## In search of the right pressure: the maximum zone-centre phonon frequency without LO shift of LaScO3 (P3m1)

Using PBEsol in VASP 6.6.1, I looked for the pressure at which the maximum zone-centre phonon frequency without LO shift of LaScO3 (P3m1) equals 590.89 cm⁻¹ to within 2.00 cm⁻¹. The settings available to me were limited to 0, 3, 6 and 12 GPa.

I started at 0 GPa and got 575.60 cm⁻¹. Because I had started at an extreme setting and fallen short, there was only one direction left to go. I moved to 3 GPa and obtained 583.12 cm⁻¹. Drawing a straight line through the last two results, I expect the target near 6.1 GPa. I ran the closest available setting, 6 GPa, and got 591.23 cm⁻¹. This is within the tolerance, so the search is over.

Laid out in one place, and in the order in which they were made, the runs look like this.

```
pressure (GPa),"max. phonon at Γ, no LO shift (cm⁻¹)"
0,575.60
3,583.12
6,591.23
```